This section searches 14 point defects in crystals that contain silicon for one with a substitution energy of 0.975 eV to within 0.200 eV, calculating the substitution energy of each candidate in turn with SevenNet-0+D3(BJ) in SevenNet 0.13.0. Table: distance to the site's neighbours of the candidates, from earlier calculations.

| candidate | crystal structure | defect | mean distance to neighbours (Å) |
|---|---|---|---|
| Hf2SiGeO8 | I-4 | Zr-doped, cell of 24 atoms | 2.217 |
| SiSn | wurtzite | P-doped, cell of 36 atoms | 2.614 |
| SiGe4Sn | P3m1 | In-doped, cell of 36 atoms | 2.603 |
| Si2Ge2SnC | P3m1 | Sb-doped, cell of 24 atoms | 2.605 |
| ScNbSi2O8 | I-4m2 | In-doped, cell of 36 atoms | 1.971 |
| In2Si2O7 | C2/m | Sb-doped, cell of 55 atoms | 2.281 |
| TiSi2O6 | C2 | N-doped, cell of 36 atoms | 1.749 |
| SiGeO4 | Cmmm | F-doped, cell of 24 atoms | 2.013 |
| CrSi2 | P6_422 | P-doped, cell of 27 atoms | 2.481 |
| Al2SiO5 | Pnma | N-doped, cell of 32 atoms | 1.690 |
| MgSiO3 | C2/m | N-doped, cell of 30 atoms | 1.692 |
| Si3Ge3N8 | Imm2 | Al-doped, cell of 28 atoms | 1.968 |
| Si3N4 | I-43d | Ce-doped, cell of 28 atoms | 2.172 |
| Si2GeN4 | Pm | C-doped, cell of 28 atoms | 1.785 |

The selection uses a trend seen in earlier results for point defects in crystals that contain silicon: a larger distance to the site's neighbours mostly comes with a lower substitution energy.

First, C-doped Si2GeN4 is calculated, giving 3.122 eV.

Since the result exceeds the target, the search turns to F-doped SiGeO4, whose distance to the site's neighbours is larger, at 2.013 Å. Its result is 0.812 eV.

This crystal satisfies the tolerance for the target value 0.975 eV, which ends the search after two runs.